Search among crystals of space group Pmm2 for a crystal with a specified shear modulus

Among 13 crystals of space group Pmm2, the aim was to find one with a shear modulus of 28.27 GPa within 6.00 GPa. The shear modulus was calculated for one candidate at a time with PET-OMAD-S in UPET.

For each candidate, the volume per atom was already available from earlier calculations and is listed here.

| candidate | volume per atom (Å³) |
|---|---|
| HfTi3Si2Ge2 | 15.71 |
| Al4SbP2N | 18.75 |
| Ti2TaMoSi4 | 14.66 |
| Au6GeSn | 17.80 |
| Ga4SbAs2N | 20.54 |
| Al4Sb2AsP | 25.14 |
| AlIn3Sb3As | 31.53 |
| Ta2NbMoP4 | 15.10 |
| MgZn5Te6 | 28.84 |
| HfTiSiGe | 16.41 |
| Si11Ge | 20.23 |
| Ta3VW2N6 | 10.14 |
| TaMoN2 | 10.26 |

Candidates were selected using the trend found earlier for crystals of space group Pmm2: a larger volume per atom mostly came with a lower shear modulus.

1. The search began with TaMoN2, which gave 170.41 GPa.
2. The next candidate, MgZn5Te6, was chosen for its larger volume per atom of 28.84 Å³, because the previous value was too high. It gave 20.33 GPa.
3. Since the value fell short of the target, the next candidate had a smaller volume per atom. This was Al4Sb2AsP (25.14 Å³), which gave 32.45 GPa.

This matched the target of 28.27 GPa within the tolerance, so this crystal was the one being looked for.